Target: a minimum direct gap of 0.618 eV ± 0.010 eV for In2SeS (R3m). Runs with PBE+D3(BJ) in GPAW vary the strain along [0001] under uniaxial stress until the target is met. Runs are possible only at -1.5, -0.75, 0, +0.75 and +1.5 %.

At 0 %, the first result is 0.497 eV.

The result falls short of the target. With one run the direction is unknown, so the next run uses +1.5 %, which gives 0.612 eV. This meets the target of 0.618 eV within the tolerance, and the search stops.